Objective: find the pressure at which the lattice parameter a of BaHg (CsCl type) reaches 4.0444 Å, within 0.0030 Å. Method: PBEsol calculations in Quantum ESPRESSO. Runs are available only at the following settings: 0, 0.5, 1 and 1.5 GPa.

The first run, at 1.5 GPa, gives 4.0268 Å. Value so far: too low. Known behaviour: pressure usually shortens the lattice parameters. Next setting: 0.5 GPa, result 4.0660 Å. The last two runs, joined by a straight line, give an estimate of about 1.05 GPa. The next run is at 1 GPa, the nearest setting available, and gives 4.0457 Å. This is within tolerance of the target, and the search ends.